For YSc4InN6 (Cm), the volume per atom is to be brought to 11.98 Å³ within 0.01 Å³ by choosing the strain along [010] under uniaxial stress. Runs use r2SCAN in VASP. The available settings are -4.5, -3, -1.5 and 0 %, and no others.

The first run, at 0 %, gives 12.23 Å³.
−3 % is tried next because the value so far is too high and stretching a crystal usually gives it more volume. The result is 12.06 Å³.
On a linear estimate the target lies at about −4.4 %. The nearest setting that can be used is −4.5 %. It gives 11.98 Å³.
This lies close enough to the target of 11.98 Å³, and the search stops after three runs.